The aim is to identify, among 10 crystals that contain indium, a crystal whose minimum direct gap is 0.9 eV to within 0.1 eV. Candidates are calculated one after another with HSE06+D3(BJ) using VASP 6.6.1. The geometries used here were obtained from an earlier relaxation with r2SCAN+D3(BJ). The candidates and their known mean atomic mass are as follows.

| candidate | structure | mean atomic mass (u) |
|---|---|---|
| InBAsN | Amm2 | 54 |
| In5BiSe9 | Cm | 100 |
| InS | P6_3/mmc | 73 |
| InS | R3m | 73 |
| InSe | R3m | 97 |
| InSe | P6_3mc | 97 |
| In2TeSe | P-3m1 | 109 |
| Zn2In2S5 | R3m | 58 |
| GaInS3 | Cmc2_1 | 56 |
| GaIn3S4 | Cm | 68 |

Earlier results for crystals that contain indium show that those with a higher mean atomic mass mostly have a smaller minimum direct gap. This guides the choice of the next candidate. Calculated first, GaIn3S4 has a minimum direct gap of 1.8 eV. As the result exceeds the target, the next candidate should have a higher mean atomic mass. InSe (R3m), with 97 u, yields 1.2 eV. To bring the result down, a crystal with a higher mean atomic mass is chosen, namely In2TeSe at 109 u, and it yields 0.9 eV. As the result falls within the tolerance, this crystal is the one the search was for.